At which pressure does InCuO2 (P4mm) have a Fermi velocity of 5.55 ×10⁵ m/s? A deviation of up to 0.05 ×10⁵ m/s is accepted. The search uses PBE calculations run in VASP. The set of accessible settings is limited to 0, 1.5, 3 and 6 GPa.

The first setting is 0 GPa. It yields 4.96 ×10⁵ m/s. Step one took the extreme setting. The value came out too low. This leaves settings on a single side. 1.5 GPa is chosen next. The result is 5.25 ×10⁵ m/s.

The last two results define a straight line. It meets the target near 3.1 GPa. The next run is at 3 GPa, the nearest available setting, and gives 5.52 ×10⁵ m/s. The condition is fulfilled. No further runs are needed.